We look among 15 crystals that contain arsenic for one whose Young's modulus is 193.6 GPa, to within 2.0 GPa. Each candidate is calculated separately with RPBE in SIESTA.

From earlier calculations, the volume per atom of each candidate is already known:

```
candidate      structure  volume per atom (Å³)
GaInBiAs            Pmm2                  33.2
GaInSbAs            Pmm2                  31.4
Al3SbAs2            P3m1                  26.5
In4AsN3            P-43m                  20.0
Al2SbAs            P-4m2                  27.5
Zr4Co4Sb3As        P-43m                  18.8
In3AsP2             Imm2                  28.7
GaAs            wurtzite                  25.0
Al3Sb2As            Imm2                  28.7
GaAs         zinc blende                  25.2
InAs                Pa-3                  28.5
In2AsP              P3m1                  29.1
MgSnAs2              R3m                  30.2
In4AsP3            P-43m                  28.3
GaAs           rock salt                  20.6
```

In earlier results for crystals that contain arsenic, volume per atom and Young's modulus mostly move in opposite directions: a larger volume per atom, a lower Young's modulus. That tells us where to look. In4AsN3 first. Its Young's modulus is 94.0 GPa. Below target. Next is Zr4Co4Sb3As, with a smaller volume per atom of 18.8 Å³. Result: 192.5 GPa. So this is the crystal we were looking for.